Which thickness of a film with (11-20) faces brings the ionisation energy of LiBC (P6_3/mmc) to 4.121 eV, within 0.030 eV, was established by successive HSE06@PBE calculations with GPAW 26.7.0. The atomic positions and cell shapes had been optimized beforehand with r2SCAN. Only the settings 4.1, 5.5, 6.9 and 8.2 Å can be examined, as the runs are restricted to these values.

The first calculation, at 6.9 Å, gives 4.756 eV.

To learn how the value responds, a second run at 4.1 Å follows the first, too high, result. It gives 4.138 eV.

This is close enough to the target of 4.121 eV, and the search ended after two runs.